## Minimum direct gap of crystals that contain selenium: selection of a candidate

The minimum direct gap of 13 crystals that contain selenium is calculated one candidate after another with LDA in CP2K, until one is within 0.080 eV of 0.891 eV.

Values of the mean nearest-neighbour distance from earlier calculations are available for the candidates and are summarised below.

| candidate | structure | mean nearest-neighbour distance (Å) |
|---|---|---|
| InBi3Se3S3 | R3m | 2.77 |
| Rb2CdSe2O6 | R-3m | 1.98 |
| Mg4Se3S | Cm | 2.50 |
| Sn3Se4S2 | P3m1 | 2.64 |
| Mg6Te2SeS3 | Pmm2 | 2.53 |
| Cd6SeS5 | P3m1 | 2.52 |
| Mo2Te3Se | P2_1/m | 2.61 |
| Zn5PbSe3S3 | Cm | 2.36 |
| MgAl2Se2S2 | R-3m | 2.29 |
| GaInSeS | P3m1 | 2.48 |
| ZnCd3Te2Se2 | Cm | 2.58 |
| Mg4TeSeS2 | P3m1 | 2.50 |
| Zn3HgSeS3 | P3m1 | 2.34 |

Earlier results for crystals that contain selenium show that those with a larger mean nearest-neighbour distance mostly have a smaller minimum direct gap. This was used to guide the choice.

The first candidate is Rb2CdSe2O6, with a minimum direct gap of 3.921 eV. The result is too high, so a crystal with a larger mean nearest-neighbour distance is chosen next: Mg6Te2SeS3, with 2.53 Å. It gives 1.875 eV. Because the result is too high, InBi3Se3S3 is calculated next, as its mean nearest-neighbour distance of 2.77 Å is larger. It gives 0.271 eV. A straight line through the last two results puts the target at a mean nearest-neighbour distance of about 2.68 Å. Of the crystals left, Sn3Se4S2 comes nearest, at 2.64 Å, and gives 0.814 eV. This is the crystal being searched for, and the search ends after four runs.